The aim is to find, among 11 crystals with the rock-salt structure, one with a lattice parameter a of 6.027 Å (tolerance 0.080 Å). Candidates are calculated one by one using PBEsol+D3(BJ) in GPAW. For reference, the mean atomic mass of every candidate is given below.

| candidate | mean atomic mass (u) |
|---|---|
| SnSb | 120.23 |
| GeC | 42.32 |
| BaS | 84.70 |
| LaS | 85.48 |
| SiC | 20.05 |
| CdO | 64.20 |
| PbO | 111.60 |
| CaTe | 83.84 |
| KF | 29.05 |
| CaO | 28.04 |
| NaF | 20.99 |

For crystals with the rock-salt structure, earlier results link a higher mean atomic mass to a larger lattice parameter a in most cases, so candidates were chosen with this in mind.

A first calculation for NaF returns 4.568 Å. As the result falls short of the target, the next candidate has a higher mean atomic mass. LaS (85.48 u) yields 5.745 Å. Draw a straight line through the last two results. It reaches the target near a mean atomic mass of 100.93 u. The closest remaining candidate is PbO (111.60 u), and it gives 5.125 Å. The rule of thumb fails for PbO: its result is further from the target than before. Mean atomic mass therefore cannot be the only factor, and the search continues. To bring the value up, a candidate with a higher mean atomic mass is needed. SnSb, whose mean atomic mass is 120.23 u, gives 5.998 Å. As this is close enough to the target of 6.027 Å, no further crystals were examined.